**Searching crystals of two elements for a target density**

Using UPET 0.3.1 with PET-MAD-S 1.6, we go through 11 crystals of two elements, one at a time, to find a density of 19.119 g/cm³ within 0.400 g/cm³.

Below, each candidate is listed with its mean atomic mass, which we already know.

| candidate | structure | mean atomic mass (u) |
|---|---|---|
| Ru9Mo | P-6m2 | 100.6 |
| ScBe5 | P6/mmm | 15.0 |
| WO3 | Pbca | 58.0 |
| Rh5B4 | P6_3/mmc | 62.0 |
| SiC3 | C2 | 16.0 |
| SiGe5 | I-4m2 | 65.2 |
| SrCl2 | fluorite | 52.8 |
| Ge2C3 | R-3m | 36.3 |
| Ag2Pd | Immm | 107.4 |
| IrW7 | Pm-3 | 184.9 |
| CdPb | WC type | 159.8 |

For crystals of two elements, earlier results suggest a simple guide: a higher mean atomic mass usually comes with a higher density.

The first candidate is Rh5B4, with a density of 9.564 g/cm³. That is too low, so the next candidate should have a higher mean atomic mass: CdPb, with 159.8 u. It gives 9.666 g/cm³. We need to go up, so we try a higher mean atomic mass: IrW7 at 184.9 u, which gives 19.379 g/cm³. That matches the target of 19.119 g/cm³, so this is the crystal we were looking for, found after three runs.